Target mean nearest-neighbour distance of InCuSe2 (I-42d): search over the pressure

The pressure is varied until the mean nearest-neighbour distance of InCuSe2 (I-42d) lies within 0.002 Å of 2.467 Å. The mean nearest-neighbour distance is obtained with PBE in the unnamed code. Only the settings 0, 0.5, 1 and 2 GPa are available for calculation.

The first run, at 0 GPa, gives 2.498 Å. The search has so far given a value that is too high. We used the fact that pressure usually brings the atoms closer together to choose the next setting. That setting is 1 GPa. The result is 2.482 Å. A linear estimate from the last two runs places the target near 1.94 GPa. The run at 2 GPa, the nearest available setting, gives 2.468 Å. With 2.468 Å, the run at 2 GPa meets the target of 2.467 Å. The search used three runs.